Using PBEsol in the unnamed code, we calculate the maximum zone-centre phonon frequency without LO shift of 11 crystals of space group Cmm2 one at a time until one reaches 418.5 cm⁻¹, within 20.0 cm⁻¹. Earlier calculations provide the mean nearest-neighbour distance for all of the candidates, summarised in the table that follows.

| candidate | mean nearest-neighbour distance (Å) |
|---|---|
| ZrSiGe2O8 | 1.854 |
| Ba3Ti2SnO9 | 2.104 |
| WSiGe2O8 | 1.852 |
| AlGa3Sb2As2 | 2.523 |
| Si5Sn2Pb | 2.481 |
| Mg3Zn2Hg3Se8 | 2.513 |
| Si5Sn2C | 2.200 |
| ZrHfTi2O8 | 1.969 |
| HfSiGe2O8 | 1.853 |
| Nb2MoO8 | 1.845 |
| AlGa3Bi2As2 | 2.554 |

Within crystals of space group Cmm2, earlier results link a larger mean nearest-neighbour distance to a lower maximum zone-centre phonon frequency without LO shift in most cases, which offers a guide for the search. The search starts with Si5Sn2C, whose maximum zone-centre phonon frequency without LO shift is found to be 571.1 cm⁻¹. Being above the target, this result leads us to Si5Sn2Pb, which has a larger mean nearest-neighbour distance of 2.481 Å. The calculation returns 415.1 cm⁻¹. Since this result falls within the tolerance, this is the crystal that was sought, found after two runs.